**Screening point defects in crystals that contain molybdenum for a specified change in volume per atom**

Which of 14 point defects in crystals that contain molybdenum has a change in volume per atom of -1.174 %, within 0.100 %? The change in volume per atom is calculated with MACE-MPA-0+D3(BJ) in MACE, one candidate at a time.

Values of the distance to the site's neighbours, taken from earlier calculations, are listed for all candidates.

| candidate | crystal structure | defect | mean distance to neighbours (Å) |
|---|---|---|---|
| WMoSe2S2 | Pm | As-doped, cell of 24 atoms | 2.54 |
| WMoSe4 | P-3m1 | 25% Nb | 2.58 |
| Mo2TeS3 | P3m1 | Nb-doped, cell of 24 atoms | 2.46 |
| Mo4Te3S5 | P3m1 | V-doped, cell of 48 atoms | 2.65 |
| Mo4Se5S3 | P3m1 | W-doped, cell of 36 atoms | 2.48 |
| WMoTeS3 | P3m1 | Sb-doped, −1.5% biaxial strain in the (0001) plane, cell of 24 atoms | 2.81 |
| Mo4SeS7 | Pm | 7.14% As | 2.54 |
| WMoSeS3 | P3m1 | Bi-doped, cell of 24 atoms | 2.67 |
| W2MoS6 | Cm | Nb-doped, cell of 36 atoms | 2.44 |
| Mo2TeSe3 | P3m1 | Br-doped, cell of 24 atoms | 2.66 |
| WMo3S8 | Pmm2 | N-doped, cell of 24 atoms | 2.04 |
| WMo3Se3S5 | Pm | Cl-doped, cell of 24 atoms | 2.52 |
| Mo4Te3Se2S3 | P3m1 | Re-doped, cell of 36 atoms | 2.62 |
| WMoTe2Se2 | P3m1 | I-doped, cell of 36 atoms | 2.73 |

Within point defects in crystals that contain molybdenum, earlier results show distance to the site's neighbours and change in volume per atom mostly rising together, a larger distance to the site's neighbours with a larger change in volume per atom. This guides the search.

W-doped Mo4Se5S3 is calculated first and gives 0.340 %. The value lies above the target, so Nb-doped W2MoS6 is chosen for its smaller distance to the site's neighbours, 2.44 Å. It yields 0.165 %. Too high. Next is a crystal with a smaller distance to the site's neighbours: N-doped WMo3S8, at 2.04 Å. It gives -1.185 %. The result is within the tolerance. This crystal is the one sought, found after three runs.